## Biaxial strain in the (0001) plane needed for a given minimum direct gap in Ca5As3H (P6_3/mcm)

Target: a minimum direct gap of 1.512 eV ± 0.004 eV for Ca5As3H (P6_3/mcm). Setting varied: biaxial strain in the (0001) plane. Method: GLLB-SC, run in GPAW 26.7.0. The crystal structures were relaxed beforehand with PBEsol. Only the settings -2, -1, 0 and +2 % are available for runs.

Starting at 0 %, the result is 1.488 eV. Too low. With one run the direction is unknown, so a second run is made at +2 %. It gives 1.464 eV. A straight line through the last two runs reaches the target at about −2.0 %. The nearest available setting is −2 %, which gives 1.553 eV. The target lies between the results at −2 % and 0 %, so the next run is at −1 %. It gives 1.514 eV. That is within the tolerance. The search stops here, after four runs. Interpolating between the runs gives about −0.92 % for exactly 1.512 eV.